Finding a crystal with a required formation energy among crystals that contain copper

This section shows how to search a set of 11 crystals that contain copper for a formation energy of -0.315 eV/atom, within 0.050 eV/atom. The formation energy of each candidate is calculated in turn with PBEsol in VASP 6.6.1.

The table below lists the mean nearest-neighbour distance of each candidate, as known from earlier calculations.

\begin{tabular}{lr}
\hline
candidate & mean nearest-neighbour distance (Å) \\
\hline
TaCu (Cmcm) & 2.5695 \\
Al2CuIr (P4mm) & 2.5119 \\
Al6CuRh (P-6m2) & 2.4792 \\
Zn3CuO4 (Cm) & 1.9557 \\
CoCuO2 (R-3m) & 1.8534 \\
Mn4FeCuO8 (F-43m) & 1.9324 \\
Al2Cu5Rh (R-3m) & 2.4578 \\
ZnCu2SnO4 (I-4) & 2.0010 \\
Al4NiCu2Pt (Pmmm) & 2.5448 \\
LiCu2 (P6/mmm) & 2.4167 \\
LiCu2P2 (I4/mmm) & 2.3652 \\
\hline
\end{tabular}

Among crystals that contain copper, a larger mean nearest-neighbour distance has mostly gone together with a higher formation energy in earlier results. This helps us decide which candidate to try next. The first candidate is Al2Cu5Rh, with a calculated formation energy of -0.239 eV/atom. Because this is too high, the next run is for LiCu2, a crystal with a smaller mean nearest-neighbour distance (2.4167 Å). It yields 0.051 eV/atom. Contrary to the rule of thumb, LiCu2 moves the result away from the target. We should keep in mind that other factors besides the mean nearest-neighbour distance play a part. We are above the target, so we look for a smaller mean nearest-neighbour distance. The choice falls on LiCu2P2, with 2.3652 Å, which gives -0.361 eV/atom. This crystal meets the target within the tolerance, which concludes the search.